## Search over the biaxial strain in the (110) plane for a target volume per atom of NaLaHf2O6 (I-42m)

Using r2SCAN in VASP, we searched for the biaxial strain in the (110) plane at which the volume per atom of NaLaHf2O6 (I-42m) came to 12.80 Å³, within 0.04 Å³. We were able to run the calculations at -2, -1, 0, +1 and +2 % and at no other settings.

A first run was made at +1 %. It gave 13.36 Å³.

At this point the value was too high. From physics, stretching a crystal usually gives it more volume. Following this, -1 % was run next and gave 12.98 Å³.

A linear estimate from the last two runs put the target at about -1.9 %. The closest setting available was -2 %, and the run there gave 12.80 Å³.

This result was close enough to the target of 12.80 Å³, and the search was stopped after three runs.